Target: lattice parameter a of SiC (zinc blende) equal to 4.338 Å, tolerance 0.005 Å. Variable: pressure. Method: optB88-vdW. Program: CP2K. Runs are available only at the following settings: 0, 5, 10 and 15 GPa.

First run: setting 0 GPa, result 4.374 Å.

The current result is too high. It is known that pressure usually shortens the lattice parameters. Accordingly, 5 GPa is chosen next. Result: 4.341 Å.

The search is terminated: the tolerance is satisfied after two runs.